I search for the biaxial strain in the (001) plane at which the volume per atom of Zr3Hf5N8 (P2/m) comes to 11.394 Å³, accepting a deviation of 0.020 Å³. Each run is an r2SCAN calculation in VASP. The settings available to me are -2.25, -1.5, -0.75 and 0 %, and nothing in between.

At 0 % I obtain 11.707 Å³.

-1.5 % is the next setting I try, because the value is too high and stretching a crystal usually gives it more volume. It yields 11.502 Å³.

The straight line through the last two runs crosses the target at about -2.29 %. I therefore calculate at -2.25 %, the nearest setting, which yields 11.400 Å³.

I am now within the tolerance of the target and stop after three runs.